### Which thickness of a hydrogen-capped film with (110) faces brings the band gap of Ge (diamond) to a set value

Using PBEsol in Quantum ESPRESSO, we calculate the band gap of Ge (diamond) at several values of the thickness of a hydrogen-capped film with (110) faces until it reaches 0.885 eV, within 0.060 eV. Calculations are available only at 4, 6, 8 and 10.1 Å, so the answer has to be chosen from among these settings.

At 6 Å, the first run gives a value of 1.106 eV. Since the result is too high and a single point gives no direction, a second run at 10.1 Å is needed. It yields 0.640 eV. The target now lies between the results at 6 Å and 10.1 Å, so the next run is at 8 Å, between the two. It gives 0.875 eV. With this result inside the tolerance, the search is finished.